Question: which share of Se replaced by Te gives HfSeS (single layer) a lattice parameter a of 3.783 Å, within 0.002 Å? It is answered by runs with r2SCAN in VASP 6.6.1. At settings other than 0, 25, 50, 75 and 100 %, no runs are possible.

Starting at 100 %, the result is 3.787 Å.

At the outermost setting the value was already too high. The remaining settings therefore all lie on one side, and 75 % comes next, giving 3.783 Å. Since this lies within the tolerance of the target value, no further runs are needed.